The task is to find, among 10 films with (11-20) faces, one whose ionisation energy is 4.57 eV within 0.10 eV. Calculations use PBE in VASP, one crystal at a time. The geometries come from an earlier relaxation with PBEsol. Known band gap of the candidates, from earlier calculations, is listed below.

| candidate | crystal structure | film | band gap (eV) |
|---|---|---|---|
| GeSn2C(11-20) | R3m | 5.8 Å | 0.18 |
| ZnSiN2(11-20) | R3m | 7.7 Å | 1.21 |
| LiTaO3(11-20) | R3c | 10.3 Å | 3.53 |
| Li2TaNbO6(11-20) | R-3 | 10.3 Å | 3.18 |
| BaTaSbO6(11-20) | P312 | 10.7 Å | 2.58 |
| GaInSb2(11-20) | R3m | 8.9 Å | 0.65 |
| Si4GeC(11-20) | P3m1 | 3.6 Å | 0.54 |
| Si7C(11-20) | P3m1 | 9.1 Å | 0.46 |
| Sc2Al5Ga3N10(11-20) | – | 8 Å, Sc at the surface | 2.28 |
| Mg3P2(11-20) | P-3m1 | 8.3 Å | 0.94 |

Among films with (11-20) faces, a larger band gap has mostly gone with a higher ionisation energy in earlier results, and the choice follows this. The search starts with Li2TaNbO6(11-20), which gives 6.99 eV. Above the target. A smaller band gap is tried with GaInSb2(11-20) (0.65 eV), which gives 4.54 eV. This is the crystal that was sought, and the search ends.